Using r2SCAN in the unnamed code, I look for the biaxial strain in the (001) plane at which the mean nearest-neighbour distance of Th2SbN2 (I4/mmm) equals 2.5724 Å, within 0.0020 Å. I can only run the calculations at -3, -2, -1 and 0 %, so the answer must be picked from these settings.

The first calculation is at 0 %. It gives 2.6034 Å. The current result is too high. I use the fact that stretching a crystal usually moves its atoms apart to choose the side, and run −2 %. The result is 2.5830 Å. Drawing a straight line through the last two results, I expect the target near −3.0 %. I run the closest available setting, −3 %, and get 2.5731 Å. Close enough: the search finishes here, after three runs in total.